# Which pressure gives Ba2SrTi3O9 (Cmmm) the lattice parameter b we want?

At which pressure does the lattice parameter b of Ba2SrTi3O9 (Cmmm) reach 16.684 Å, to within 0.020 Å? Calculations with CHGNet 0.3.0 in the chgnet package can answer that. Here the choice is restricted: a run can be set up at 0, 4, 8, 12 and 16 GPa, but nowhere else.

Starting at 0 GPa, the calculation gives 16.981 Å. The result so far is too high, and physics points the way: pressure usually shortens the lattice parameters. Moving accordingly to 4 GPa gives 16.853 Å.

By a linear estimate from the last two runs, the target lies near 9.3 GPa. The run at 8 GPa, the nearest setting available, gives 16.730 Å. That was a move in the right direction, only too short. A run further on, at 12 GPa, yields 16.631 Å. The two neighbouring settings 8 GPa and 12 GPa straddle the target of 16.684 Å, but neither result is close enough to count. The smaller miss belongs to 8 GPa, with 16.730 Å. Joining the two results with a straight line puts the target at about 9.9 GPa.